Our task is to find a crystal. It should have an elastic constant C33 of 352.66 GPa, within 20.00 GPa. The candidates are 10 crystals of three elements, and we calculate them one by one with r2SCAN in the unnamed code. Here is a table of the mean nearest-neighbour distance for all candidates. The values come from earlier calculations.

| candidate | structure | mean nearest-neighbour distance (Å) |
|---|---|---|
| La4Y2O9 | R3 | 2.3443 |
| Nb2CuRu | I4/mmm | 2.7603 |
| Ta3NbC4 | I4/mmm | 2.2267 |
| LuB2C2 | P4/mbm | 1.7338 |
| BaCd2As2 | P-3m1 | 2.8665 |
| TiWGe | I4mm | 2.7194 |
| TiSi2C3 | I-4m2 | 1.9177 |
| Ga2HgTe4 | I-42m | 2.6834 |
| HfNbC2 | P-6m2 | 2.3010 |
| ZrGeTe | P4/nmm | 2.8680 |

Here is a useful pattern from earlier results. Among crystals of three elements, the elastic constant C33 is mostly lower when the mean nearest-neighbour distance is larger. This guides the search.

The first candidate is BaCd2As2. Its elastic constant C33 comes out as 87.25 GPa. The value lies below the target. The next candidate should have a smaller mean nearest-neighbour distance. La4Y2O9 has 2.3443 Å, and it gives 143.56 GPa. The target is higher than this. We move to a crystal with a smaller mean nearest-neighbour distance. That is TiSi2C3, at 1.9177 Å. The result is 343.60 GPa. This is the crystal we were looking for. The search stops here.